# Finding the strain along [0001] under uniaxial stress that gives B2SbP (R3m) a chosen minimum direct gap

We seek the strain along [0001] under uniaxial stress at which B2SbP (R3m) has a minimum direct gap of 1.559 eV, to within 0.005 eV, and we use PBEsol in Quantum ESPRESSO to find it. We can run the calculation only at -3, -1.5, 0 and +1.5 %.

We start the search at 0 %, which gives 1.539 eV. The value falls short of the target, and one point alone gives no direction. We therefore run at +1.5 % and find 1.560 eV. Here the result reaches the target of 1.559 eV within the tolerance, and the search ends.